Bulk modulus of Zr (fcc) as a function of share of Zr replaced by Ti

Which share of Zr replaced by Ti gives Zr (fcc) a bulk modulus of 108.56 GPa within 0.90 GPa? Calculations with PBEsol in VASP 6.6.1 answer this. The accessible settings are limited to 0, 25, 50, 75 and 100 %.

Starting from 25 % gives 100.23 GPa.

The value is below the target. To see the direction of change, the next run is at 75 %, which gives 108.58 GPa.

The run at 75 % gives 108.58 GPa, which is close enough to 108.56 GPa. In total, two runs were needed.

The interpolated setting for exactly 108.56 GPa is about 74.9 %.